### Control of density in Ga2TeS (P4/mmm) by pressure

At which pressure does the density of Ga2TeS (P4/mmm) come to 6.156 g/cm³, within 0.020 g/cm³? Calculations with PBEsol, performed in ABINIT 10.8.3, are used to answer this. Calculations are available only at the following settings: 0, 1, 2 and 4 GPa.

The search begins at 0 GPa, which gives 5.847 g/cm³. With the result too low, the next setting is chosen on the side indicated by physics: pressure raises the density. The run at 1 GPa returns 5.934 g/cm³. A linear estimate from the last two runs places the target near 3.6 GPa. The run is therefore made at 4 GPa, the closest available setting, and gives 6.169 g/cm³. The result is close enough to the target, and the search stops after three runs.

All runs discussed in the preceding text are summarized in the table below, in order of execution.

\begin{tabular}{lr}
\hline
pressure (GPa) & density (g/cm³) \\
\hline
0 & 5.847 \\
1 & 5.934 \\
4 & 6.169 \\
\hline
\end{tabular}